### Crystals of three elements: finding a match for a target minimum direct gap

We're looking among 12 crystals of three elements for one with a minimum direct gap of 0.511 eV, to within 0.080 eV. We work through them one by one, using rev-vdW-DF2 in VASP. Let's start from what we have: the formation energy of every candidate, known from earlier calculations.

```json
[
  {"candidate": "Pb3SeO6", "structure": "P2_1/m", "formation energy (eV/atom)": -1.15},
  {"candidate": "Ga2NCl", "structure": "P-6m2", "formation energy (eV/atom)": -0.40},
  {"candidate": "WMo3S8", "structure": "Imm2", "formation energy (eV/atom)": -1.02},
  {"candidate": "CdGe2Cl6", "structure": "P-3m1", "formation energy (eV/atom)": -1.02},
  {"candidate": "MgGeO2", "structure": "Cmc2_1", "formation energy (eV/atom)": -1.91},
  {"candidate": "MoTeSe", "structure": "Cm", "formation energy (eV/atom)": -0.45},
  {"candidate": "ZrSeS", "structure": "P-3m1", "formation energy (eV/atom)": -1.36},
  {"candidate": "Sc2Ge2O5", "structure": "P-3m1", "formation energy (eV/atom)": -2.34},
  {"candidate": "NaPO3", "structure": "R3m", "formation energy (eV/atom)": -2.04},
  {"candidate": "Ca3SnBr8", "structure": "P3m1", "formation energy (eV/atom)": -2.00},
  {"candidate": "Al3B5P8", "structure": "Pmm2", "formation energy (eV/atom)": 0.14},
  {"candidate": "Co2I3Cl3", "structure": "Amm2", "formation energy (eV/atom)": -0.60}
]
```

In crystals of three elements, the trend from earlier results is that the minimum direct gap is mostly smaller where the formation energy is higher. We'll let that guide the choice.

First up is MgGeO2: 2.399 eV. Too high. Next is Ga2NCl, whose formation energy is higher at -0.40 eV/atom, and it gives 0.554 eV. So this is the crystal we were looking for.